We want to find the biaxial strain in the (001) plane at which the density of In4SbAs2P (Cm) comes to 5.51 g/cm³, to within 0.01 g/cm³, using PBEsol calculations in Quantum ESPRESSO 7.5. The available settings are -2.25, -1.5, -0.75 and 0 %, and any answer must come from this list.

Our first calculation was done at -1.5 %. It gives 5.55 g/cm³.

Our current value was too high. Physics helps here: stretching a crystal usually lowers its density. That fixes the side of the next setting, -0.75 %, and the run there gave 5.51 g/cm³. This result is inside the tolerance, so the search is complete.